**The biaxial strain in the (010) plane that gives WMo3Te6S2 (Imm2) a chosen mean nearest-neighbour distance**

For WMo3Te6S2 (Imm2), the mean nearest-neighbour distance depends on biaxial strain in the (010) plane. The aim is a value of 2.6328 Å, within 0.0005 Å. The calculations are done with rev-vdW-DF2 in VASP 6.6.1. The settings at which a calculation may be performed are restricted to 0, +0.5, +1 and +1.5 %.

Start at 0 %. The result is 2.6262 Å. So far the result was too low. It is known that stretching a crystal usually moves its atoms apart. That pointed to +1 % as the next setting. The run gave 2.6328 Å. This is within the tolerance. The search ends here.